Here we have 10 crystals of space group P3m1 that contain sulfur, and we want the one whose formation energy is -0.5452 eV/atom, give or take 0.0200 eV/atom. The formation energy of each candidate gets calculated with PBE in the unnamed code, one after the other.

For every candidate, we already know the mean atomic mass, listed here:

| candidate | mean atomic mass (u) |
|---|---|
| Mg3SeS2 | 36.0 |
| Mg2Cd4Se5S | 77.1 |
| Zn6TeSe4S | 72.3 |
| Be3HgSeS3 | 50.3 |
| Zn3HgSeS3 | 71.5 |
| Zn2CdHgS4 | 71.5 |
| ZnHg2SeS2 | 101.6 |
| Hg6TeSe4S | 139.9 |
| Cd6TeSe4S | 95.8 |
| Mg2Cd4TeS5 | 65.5 |

Here is what guides the choice: among crystals of space group P3m1 that contain sulfur, a higher mean atomic mass mostly goes with a higher formation energy, going by earlier results.

The search opens with ZnHg2SeS2, with a formation energy of -0.3253 eV/atom.

The result exceeds the target, and the search turns to a lower mean atomic mass. The choice is Mg2Cd4Se5S, at 77.1 u, which yields -0.8387 eV/atom.

From a straight line through the last two results, we'd want a mean atomic mass around 91.1 u. That points to Cd6TeSe4S (95.8 u), with a result of -0.5893 eV/atom.

So this is where the search ends up after three runs. From the results so far and the rule we used to steer it, the crystal we want should have a mean atomic mass between 95.8 u and 101.6 u, with -0.5452 eV/atom as the goal. None of the candidates we haven't tried yet falls inside that range. The closest result was for Cd6TeSe4S, at -0.5893 eV/atom.